I want the biaxial strain in the (0001) plane at which WSeS (P-3m1) has a minimum direct gap of 2.014 eV, to within 0.030 eV. To find it, I run GLLB-SC calculations in GPAW 26.7.0. The geometries come from a prior relaxation with PBE+D3(BJ). Only the following settings can be computed: -1.5, 0, +1.5 and +3 %.

Starting at +3 %, I get 1.571 eV. I began with the setting at the end of the range. The value there is too low, so the remaining candidates all lie on one side, and I continue with 0 %, which gives 2.001 eV. I am now within the tolerance of the target and stop after two runs.